The search varies the share of Ge replaced by Si until the volume per atom of ZnGeO3 (R3c) matches 9.320 Å³ within 0.060 Å³, using r2SCAN in the unnamed code. Runs are possible at 0, 25, 75 and 100 % only.

At 25 %, the first calculation gives 9.203 Å³. This is below the target. One run does not show which way to move, so a second run follows at 100 %. It gives 8.372 Å³. Reversing direction, the search tries 0 %, which yields 9.480 Å³. No available setting meets the target of 9.320 Å³. It lies between the results for the neighbouring settings 0 % and 25 %, neither of which comes close enough. The nearer one, 25 %, gives 9.203 Å³, and linear interpolation places the target near 14 %.